The workflow calculates the volume per atom of 10 crystals of space group P2_13 that contain oxygen, one at a time. It stops when a result lies within 0.4 Å³ of 25.0 Å³. The calculations use PBE+U in VASP.

Each candidate's mean atomic mass is available before the search starts. The values are as follows.

| candidate | mean atomic mass (u) |
|---|---|
| CsMnBO3 | 41.1 |
| KCrGeO4 | 32.5 |
| TlFeSiO4 | 50.3 |
| Cs2RbFeO3 | 65.0 |
| MnSiO4 | 24.5 |
| Cs3CrO3 | 71.2 |
| CsRb2CrO3 | 57.7 |
| K3VO3 | 30.9 |
| RbK2VO3 | 37.5 |
| CrTlSiO4 | 49.8 |

Among crystals of space group P2_13 that contain oxygen, a higher mean atomic mass mostly goes with a larger volume per atom. The search uses this to choose the next candidate. The search begins with CsMnBO3, which gives a volume per atom of 16.7 Å³. The result lies below the target. The search moves to a higher mean atomic mass. The next candidate is Cs3CrO3, with 71.2 u. It yields 29.1 Å³. A straight line through the last two results puts the target at a mean atomic mass of about 61.2 u. Among the remaining candidates, CsRb2CrO3 comes nearest, at 57.7 u. It gives 25.5 Å³. The last two results define a straight line in mean atomic mass. This line meets the target near 55.8 u. TlFeSiO4 is nearest to that, at 50.3 u, and gives 18.2 Å³. The search is complete, and it did not find the wanted crystal. Its mean atomic mass should fall between 50.3 u and 57.7 u, given the results and the rule used to choose candidates. No remaining candidate falls there. The closest result, 25.5 Å³, belongs to CsRb2CrO3. This took four runs in all.